Searching among films with (110) faces that contain oxygen for a chosen band gap

The task is to find, among 12 films with (110) faces that contain oxygen, a crystal with a band gap of 5.5 eV, within 0.1 eV. We calculate the band gap for one candidate after another, with PBEsol in the unnamed plane-wave code. For reference, we list the mean nearest-neighbour distance of each candidate. These values come from earlier calculations.

```
candidate	crystal structure	film	mean nearest-neighbour distance (Å)
ScTaO4(110)	P2/c	11.0 Å	1.908
Mg3CoO4(110)	–	12 Å, Co at the surface	2.056
ZnMoO4(110)	P2/c	7.2 Å	1.805
IrO2(110)	I4_1/amd	4.1 Å	1.909
MgO(110)	rock salt	22.3 Å	2.078
ZrTi2N2O(110)	I4mm	10.9 Å	2.091
Sr2HfSiO6(110)	Fm-3m	8.2 Å	1.950
BeO(110)	P4_2/mnm	14.7 Å	1.593
MgZnO2(110)	P4/mmm	12.7 Å	2.110
In2Ge2O7(110)	C2/m	10.5 Å	1.831
NbRuO2(110)	–	8 Å, Ru at the surface	2.019
AlWO4(110)	C2/m	4.8 Å	1.833
```

Earlier results for films with (110) faces that contain oxygen show that those with a larger mean nearest-neighbour distance mostly have a smaller band gap. We use this to guide the choice of candidates.

Our starting candidate is MgO(110). Its band gap turns out to be 2.2 eV. That lies below the target, so we look for a smaller mean nearest-neighbour distance. The choice is ZnMoO4(110), whose mean nearest-neighbour distance is 1.805 Å, and the result is 2.4 eV. Since the value is too low, the next candidate should have a smaller mean nearest-neighbour distance. We take BeO(110), with 1.593 Å, which gives 5.5 eV. Since this falls within the tolerance, this crystal is the answer, found after three runs.